Among 12 crystals of space group P-43m, we look for a band gap of 1.191 eV, within 0.050 eV. Calculations with PBE+D3(BJ) in SIESTA 5.4.2 handle one candidate at a time. The following table lists the known mean atomic mass of each candidate:

```json
[
  {"candidate": "Al4SbAs3", "mean atomic mass (u)": 56.8},
  {"candidate": "Cd3HgTe4", "mean atomic mass (u)": 131.0},
  {"candidate": "Mg3Ag2S4", "mean atomic mass (u)": 46.3},
  {"candidate": "CdHg3Te4", "mean atomic mass (u)": 153.1},
  {"candidate": "Mg3Ag2Se4", "mean atomic mass (u)": 67.2},
  {"candidate": "GaAl3As4", "mean atomic mass (u)": 56.3},
  {"candidate": "Mg3Ag2Te4", "mean atomic mass (u)": 88.8},
  {"candidate": "Hg4Te3Se", "mean atomic mass (u)": 158.0},
  {"candidate": "Hg4TeSe3", "mean atomic mass (u)": 145.9},
  {"candidate": "AlB3P4", "mean atomic mass (u)": 22.9},
  {"candidate": "GaIn3As4", "mean atomic mass (u)": 89.2},
  {"candidate": "Zn3CdO4", "mean atomic mass (u)": 46.6}
]
```

Past calculations on crystals of space group P-43m point to a trend. A higher mean atomic mass mostly comes with a smaller band gap. This guides the choice of candidates. The first candidate is Mg3Ag2Te4. Its band gap comes out at 1.068 eV. The result falls short. We turn to a crystal with a lower mean atomic mass: Mg3Ag2Se4, at 67.2 u. Its result is 0.955 eV. With Mg3Ag2Se4, the value went the wrong way. The mean atomic mass clearly does not tell the whole story. We continue. Since the value is below the target, Mg3Ag2S4 is chosen for its lower mean atomic mass (46.3 u). Result: 1.323 eV. A linear estimate from the last two results points to a mean atomic mass near 53.8 u. The closest remaining candidate is GaAl3As4, with 56.3 u. Its result is 1.179 eV. GaAl3As4 meets the target with 1.179 eV. That took four runs.